### Searching crystals of three elements for a wanted volume per atom

We have 9 crystals of three elements. We want one with a volume per atom of 13.509 Å³, give or take 0.500 Å³. Each candidate is calculated separately with SevenNet-0+D3(BJ) in SevenNet.

Before any run, we have the mean atomic mass of each candidate. It is listed below.

\begin{tabular}{lrr}
\hline
candidate & structure & mean atomic mass (u) \\
\hline
Ga2In3Sb5 & C2 & 109.27 \\
SrZrO3 & cubic perovskite & 45.37 \\
LaAlO3 & R3m & 42.78 \\
Li8PbO6 & R-3 & 23.91 \\
ZrGeO4 & R-3m & 37.98 \\
CaTiO3 & P4mm & 27.19 \\
MgSnO2 & Imma & 43.75 \\
SbAsO4 & P2\_1/m & 43.45 \\
Ga2SeS & P3m1 & 62.62 \\
\hline
\end{tabular}

Here is a rule of thumb for crystals of three elements. When the mean atomic mass is higher, the volume per atom is mostly larger, too. Earlier results support this, and we use it to choose.

We start with MgSnO2. The result is 16.494 Å³. That is too high. So we want a crystal whose mean atomic mass is lower. We take ZrGeO4, with a mean atomic mass of 37.98 u. It gives 10.182 Å³. A linear estimate from the last two points says the mean atomic mass should be about 41.02 u. The closest remaining candidate is LaAlO3, with 42.78 u. Its result is 13.412 Å³. This meets 13.509 Å³ within the tolerance. So the search has found its crystal.